### Selecting among crystals that contain gallium by band gap

To find a crystal with a band gap of 0.429 eV within 0.040 eV among 10 crystals that contain gallium, candidates are calculated one after another with PBEsol in GPAW with local orbitals.

Known values of mean atomic mass for the candidates are as follows.

```
candidate	mean atomic mass (u)
Ga2InTl3C3 (P-62m)	100.38
GaGeSbTe4 (I-4m2)	110.64
LiGa2CuS4 (Ama2)	42.27
GaBi (zinc blende)	139.35
LiGa2CuS4 (Aem2)	42.27
Al3GaIn4Sb8 (I-4m2)	99.00
Al2Ga5InSb8 (Cm)	93.22
AlGa3In2As6 (C222)	76.28
Ga2Se3 (P6_122)	75.27
Al2Ga5InAs8 (Cm)	69.80
```

The choice is guided by earlier results for crystals that contain gallium: in these, a higher mean atomic mass mostly comes with a smaller band gap. For AlGa3In2As6, the first candidate, the result is 0.285 eV. Since the result falls short of the target, the next choice is Al2Ga5InAs8, whose mean atomic mass of 69.80 u is lower. It yields 0.379 eV. The next candidate, LiGa2CuS4 (Ama2), has a lower mean atomic mass of 42.27 u, chosen because the last result was too low. Its result is 0.413 eV. This is the crystal that matches 0.429 eV, found after three runs.